Which of these 11 crystals that contain cadmium has an isotopically pure lattice thermal conductivity at 300 K of 6.99 W/(m K), to within 0.50 W/(m K)? We work through them one at a time with PET-OMat-S+D3(BJ) in UPET. For every candidate we already know the mean atomic mass. It is listed below.

```
candidate  structure  mean atomic mass (u)
Zn3CdS4         Pmm2                    55
Cd3TeS2         P3m1                    88
ZnCd3Te4       P-43m                   114
CdCl2           R-3m                    61
CsCdP         P4/nmm                    92
Zn3CdO4         Pmm2                    47
Zn3CdSe4        Pmm2                    78
Zn2CdO3         P3m1                    49
Zn3CdSeS3        R3m                    60
Zn3CdS4        P-4m2                    55
Zn3CdTe4        Pmm2                   102
```

Among crystals that contain cadmium, a higher mean atomic mass mostly goes with a lower isotopically pure lattice thermal conductivity at 300 K, according to earlier results. This tells us where to look first. We begin with Zn3CdS4 (Pmm2) and obtain 14.64 W/(m K). That is too high, so next we take a crystal with a higher mean atomic mass: CsCdP, whose mean atomic mass is 92 u. It gives 2.15 W/(m K). Drawing a straight line through the last two points, we expect the target near a mean atomic mass of 78 u. So we take Zn3CdSe4 (78 u) and get 7.36 W/(m K). This is within the tolerance, so the search ends with this crystal after three runs.